Searching films with (11-20) faces for a chosen surface energy

Which of 13 films with (11-20) faces has a surface energy of 0.95 J/m², within 0.09 J/m²? We calculated the surface energy one candidate at a time with PBE in the unnamed plane-wave code. Earlier calculations provide the mean nearest-neighbour distance for the candidates, as summarised in the table.

```
candidate,crystal structure,film,mean nearest-neighbour distance (Å)
ZnGeN2(11-20),R3m,6.4 Å,1.856
CsKPtBr3Cl3(11-20),R3m,7.5 Å,2.638
Zn3CdO4(11-20),P3m1,8.4 Å,1.972
Ni3Ir(11-20),R-3m,6.5 Å,2.425
PtTeSe(11-20),P3m1,9.8 Å,2.528
SnPbSe2(11-20),R-3m,4.3 Å,2.793
Ag2F(11-20),CdI2 type,7.6 Å,2.458
MgGeN2(11-20),P3m1,9.7 Å,1.870
Ti3WC4(11-20),R-3m,4.6 Å,2.097
ZnSiSb2(11-20),R3m,4.3 Å,2.543
TaW2N3(11-20),P-6m2,4.4 Å,2.111
InBP2(11-20),P3m1,7.3 Å,2.100
Cd2TeSe(11-20),P3m1,4.5 Å,2.650
```

The choice is guided by earlier results for films with (11-20) faces, in which a larger mean nearest-neighbour distance mostly came with a lower surface energy.

Starting with InBP2(11-20), we obtain 0.01 J/m².

Too low, so a smaller mean nearest-neighbour distance was needed next. ZnGeN2(11-20), with a mean nearest-neighbour distance of 1.856 Å, yields 1.08 J/m².

A straight line through the last two results puts the target at a mean nearest-neighbour distance of about 1.886 Å. Of the remaining candidates, MgGeN2(11-20) (1.870 Å) comes nearest, and it gives 1.01 J/m².

This is within the tolerance, so the crystal sought has been found after three runs.